Using the unnamed code at the PBEsol level, we search for the biaxial strain in the (010) plane at which Cu2SiS3 (Cmc2_1) attains a density of 4.08 g/cm³, to within 0.01 g/cm³. No settings other than 0, +0.75, +1.5 and +2.25 % were included in the calculations.

An initial run at +1.5 % yields 4.01 g/cm³. The result to date is too low. It is established that stretching a crystal usually lowers its density, so the search continues with +0.75 %, for which a value of 4.04 g/cm³ is obtained. A straight line through the last two runs reaches the target at approximately -0.25 %. The nearest available setting, 0 %, gives 4.08 g/cm³. As this matches 4.08 g/cm³ within the tolerance, the procedure is complete after three runs.